**Tuning the volume per atom of Cd2HgS3 (Imm2) by biaxial strain in the (001) plane**

We seek the biaxial strain in the (001) plane for which the volume per atom of Cd2HgS3 (Imm2) equals 24.692 Å³ within 0.020 Å³. The calculations are done with PBEsol using the unnamed code. Runs were possible only at the settings -2.25, -1.5, -0.75 and 0 %.

The first run, at 0 %, gives 24.909 Å³. The value obtained so far is too high. Since stretching a crystal usually gives it more volume, the search moves to -0.75 %. This run gives 24.811 Å³. The last two runs suggest, on a straight line, a setting of about -1.66 %. The closest available choice is -1.5 %, which gives 24.703 Å³. The result falls within the tolerance. In total, the search took three runs.